At which biaxial strain in the (001) plane does the volume per atom of MnFeNi6 (P4/mmm) reach 10.70 Å³, within 0.01 Å³? This is answered with PBEsol calculations in VASP. Calculations can be carried out only at the following settings: -0.5, 0, +0.5 and +1 %.

A first run at 0 % yields 10.73 Å³.

So far the result is too high, and stretching a crystal usually gives it more volume. This points to -0.5 % as the next setting, which yields 10.68 Å³.

Between the neighbouring settings -0.5 % and 0 % lies the target of 10.70 Å³, but neither result is within the tolerance. The nearest result belongs to -0.5 %, at 10.68 Å³. Interpolating linearly between the two gives about -0.30 % as the point where the target would be reached.